Target for Si5Ge (I-4m2): band gap of 0.980 eV, tolerance 0.010 eV. The setting varied is biaxial strain in the (001) plane. Calculations use HSE06@PBE in GPAW. These calculations start from structures relaxed with PBE. We can compute at -2.25, -1.5, -0.75 and 0 %, and at no setting in between.

Starting at 0 %: 1.133 eV. Starting at an end of the range gave a value that was too high. That leaves settings on one side only. The next run uses −1.5 % and gives 0.982 eV. This result is close enough to 0.980 eV, and the search ends.